The question here is at which biaxial strain in the (110) plane the minimum optical phonon frequency of SnO2 (P4_2/mnm) reaches 91 cm⁻¹, within 4 cm⁻¹. We answer it with PBEsol calculations in the unnamed plane-wave code. The calculations are restricted to the following settings: -1.2, 0, +1.2 and +2.4 %.

The initial setting is 0 %, and it gives 103 cm⁻¹. The value is above the target. Since one run alone does not indicate the direction, we try +2.4 %, which gives 124 cm⁻¹. Based on a linear estimate through the last two runs, the target should lie at about −1.4 %. At −1.2 %, the nearest available setting, the result is 85 cm⁻¹. The target of 91 cm⁻¹ lies between the results for −1.2 % and 0 %. These are neighbouring settings, and neither is within the tolerance, so the search stops without a match. Of the two, −1.2 % is closer, at 85 cm⁻¹. Drawing a straight line between the results, the target would be reached at about −0.8 %.

The runs are gathered below in the order they were performed.

```
strain (%)  min. optical phonon at Γ (cm⁻¹)
0                                       103
2.4                                     124
−1.2                                     85
```